Finding the strain along [100] under uniaxial stress that gives Mg2SeS (P-4m2) the wanted volume per atom

Calculations with SIESTA at the LDA level are employed to determine the strain along [100] under uniaxial stress at which the volume per atom of Mg2SeS (P-4m2) equals 23.82 Å³ within 0.01 Å³. It should be kept in mind that the available settings are limited to -3, -2, -1 and 0 %.

The search begins at -1 %, where the result is 23.90 Å³. The result so far was too high, and since stretching a crystal usually gives it more volume, the next run used -2 %, which gave 23.82 Å³. As this result falls within the tolerance around the target of 23.82 Å³, the search stopped at this point.